Crystals of two elements: screening for a target volume per atom

Which of 13 crystals of two elements has a volume per atom of 15.76 Å³, within 0.30 Å³? We calculate the volume per atom one candidate at a time with HSE06 in the unnamed code. Below, we list the mean atomic mass of each candidate, available before the search.

```
candidate             mean atomic mass (u)
AlAg (WC type)                       67.43
Be2Si (antifluorite)                 15.37
ZrCo (CsCl type)                     75.08
NbMo3 (Immm)                         95.19
W3N (P6_322)                        141.38
Cu3N (ReO3 type)                     51.16
BaPb2 (CdI2 type)                   183.91
MoB (I4_1/amd)                       53.38
Cu3Ge (Cu3Au type)                   65.82
AgPt2 (I4/mmm)                      166.01
Ga2O3 (C2/m)                         37.49
Al7Ag (Cmmm)                         37.09
Si3N4 (P6_3/m)                       20.04
```

The choice follows a trend from earlier results for crystals of two elements: where the mean atomic mass is higher, the volume per atom is mostly larger.

We start with Cu3Ge, which gives 12.74 Å³. Too low. We therefore turn to NbMo3, whose mean atomic mass is higher at 95.19 u, and obtain 15.93 Å³. The result identifies this crystal as the one sought, which completes the search.